We search for the biaxial strain in the (0001) plane that sets the volume per atom of Ti5Ga4 (P6_3/mcm) to 15.465 Å³ within 0.030 Å³. Each run uses PET-MAD-S 1.6 in UPET 0.3.1. Calculations are available only at -2.4, -1.6, -0.8 and 0 %.

We start at 0 %. This gives 15.862 Å³. The current result is too high. It is known that stretching a crystal usually gives it more volume. This points to −0.8 %, which yields 15.658 Å³.

A linear estimate places the target near −1.56 %. The closest available setting is −1.6 %. The run gives 15.456 Å³. The target, 15.465 Å³, is thus met within the tolerance. In total the search took three runs.